Calculations with LAK in VASP, performed for one candidate at a time, were used to find which of 12 crystals of space group Cm has a minimum direct gap of 2.138 eV, within 0.080 eV. For the geometries, we relied on an earlier relaxation with r2SCAN.

The mean atomic mass of each candidate is already known and listed below.

| candidate | mean atomic mass (u) |
|---|---|
| MgHg7O8 | 97.28 |
| AlIn5As6 | 87.55 |
| Si5Ge6Pb | 65.28 |
| Al5SbAs3P | 51.24 |
| GeBi2Te2S2 | 115.70 |
| Si4Ge5Sn | 59.42 |
| Al2B3P2N3 | 19.04 |
| Ta2O5 | 63.13 |
| YSc4InN6 | 38.97 |
| GaAlP2 | 39.66 |
| La4SeS3O4 | 66.23 |
| In5As4P | 90.48 |

Guided by earlier results for crystals of space group Cm, candidates were chosen on the basis that a higher mean atomic mass mostly goes with a smaller minimum direct gap among them.

Starting with MgHg7O8, we obtain a minimum direct gap of 0.518 eV. With the value below the target, we turned to Al5SbAs3P, whose mean atomic mass is lower at 51.24 u, giving 1.712 eV. Assuming a linear relation between the last two points, the target corresponds to a mean atomic mass of roughly 34.81 u. Among the candidates left, YSc4InN6 is closest at 38.97 u, and it yields 1.184 eV. The result for YSc4InN6 moved away from the target, contrary to the rule of thumb, so the mean atomic mass is evidently not the only factor. The search continues. Being too low, the value calls for a lower mean atomic mass. For Al2B3P2N3, with 19.04 u, the result is 2.176 eV. With this result within the tolerance, the crystal meets the target of 2.138 eV, and no further candidates were examined.